Locating a crystal with a set substitution energy among magnesium-doped crystals that contain tellurium

Calculations with PBEsol in the unnamed plane-wave code are made for one candidate at a time to find which of 9 magnesium-doped crystals that contain tellurium has a substitution energy of -0.47 eV to within 0.02 eV. Starting point: distance to the site's neighbours per candidate, from earlier calculations.

\begin{tabular}{lrrr}
\hline
candidate & crystal structure & defect & mean distance to neighbours (Å) \\
\hline
Ga2Ag2TeSe3 & Fmm2 & Mg-doped, cell of 32 atoms & 2.6124 \\
In2Bi2Sb2Te9 & – & Mg-doped, sheet, cell of 30 atoms & 2.9844 \\
PbTe & rock salt & Mg-doped, cell of 32 atoms & 3.0716 \\
Fe2TeSO8F2 & C2 & Mg-doped, cell of 28 atoms & 2.0415 \\
Cd2TeSe & P3m1 & Mg-doped, cell of 32 atoms & 2.7043 \\
ZnTe & wurtzite & Mg-doped, cell of 36 atoms & 2.7499 \\
NbCoTe2 & – & Mg-doped, sheet, cell of 32 atoms & 2.8414 \\
InBi2SbTe4S2 & – & Mg-doped, sheet, cell of 20 atoms & 2.8784 \\
GaCuTe2 & I-42d & Mg-doped, +2\% biaxial strain in the (001) plane, cell of 32 atoms & 2.7683 \\
\hline
\end{tabular}

Guiding rule, from earlier results for magnesium-doped crystals that contain tellurium: the distance to the site's neighbours and the substitution energy mostly rise together, so a larger distance to the site's neighbours points to a higher substitution energy.

The search begins with Mg-doped NbCoTe2, for which the result is 0.24 eV. Above target. The next candidate, Mg-doped Ga2Ag2TeSe3, has a smaller distance to the site's neighbours of 2.6124 Å and returns -0.84 eV. A straight line through the last two results puts the target at a distance to the site's neighbours of about 2.6909 Å. Of the remaining candidates, Mg-doped Cd2TeSe (2.7043 Å) is nearest. It gives -1.00 eV. Against the rule of thumb, the result for Mg-doped Cd2TeSe increased the distance to the target. Distance to the site's neighbours does not account for everything, so further candidates are calculated. Since the result is below target, Mg-doped GaCuTe2 is chosen for its larger distance to the site's neighbours of 2.7683 Å. It gives -0.46 eV. This is the crystal that was looked for, and the search ends.